### Crystals that contain palladium with a chosen volume per atom

Search among 8 crystals that contain palladium for a volume per atom of 13.4 Å³, within 0.4 Å³. Each volume per atom is calculated separately, with PBE in VASP 6.6.1. The mean atomic mass of each candidate is already known:

```
candidate,mean atomic mass (u)
VFe10Pd12C6 (F-43m),67.53
Rb2Pd3Te4 (Fddd),111.18
FeCoNi8PdPt (Pm),73.82
Pd2IN (P4_2),88.44
PdPt2S3 (Cmc2_1),98.79
Fe2Pd (P-3m1),72.70
PdTeSe (C2/m),104.33
Fe2Co2Pd3 (I4mm),78.40
```

Among crystals that contain palladium, earlier results link the two properties. When the mean atomic mass is higher, the volume per atom is mostly larger. The choice follows this.

Start with PdPt2S3. Result: 18.3 Å³.

Too high. Next comes a crystal with a lower mean atomic mass, Pd2IN (88.44 u). Result: 21.9 Å³.

For Pd2IN the value went the wrong way. The rule of thumb failed here. The mean atomic mass is not the only factor. The search continues. Since the result is too high, the next candidate has a lower mean atomic mass. This is VFe10Pd12C6, with 67.53 u. Its result: 11.9 Å³.

Linear estimate from the last two results: a mean atomic mass of about 70.67 u. The nearest remaining candidate is Fe2Pd (72.70 u). Result: 13.4 Å³.

That is close enough to 13.4 Å³. This crystal is the answer.